This search varies the share of Hf replaced by Zr for SrHfO3 (I4/mcm) until its density comes within 0.1 g/cm³ of 7.2 g/cm³. Each run uses PBEsol in VASP 6.6.1. Runs are possible only at 0, 25, 50, 75 and 100 %.

At 75 %, the first result is 6.0 g/cm³.

The value lies below the target, and a single point gives no direction. We therefore try 25 % and get 7.2 g/cm³. With this result inside the tolerance, the search ends. It takes two runs in all.